This section searches for the strain along [11-20] under uniaxial stress that brings the volume per atom of GaAs (wurtzite) to 24.23 Å³, to within 0.02 Å³, using GFN1-xTB calculations in tblite. Only the settings 0, +1.2, +2.4 and +3.6 % are available for runs.

The result of the first run, at 0 %, is 24.08 Å³. It is known that stretching a crystal usually gives it more volume. As the value obtained so far is too low, the search moves to +2.4 %, and the result there is 24.35 Å³. A linear estimate from the last two results places the target near +1.3 %, so the next run is at +1.2 %, the closest setting. It gives 24.22 Å³. This meets the target of 24.23 Å³ within the tolerance, and no further runs are needed.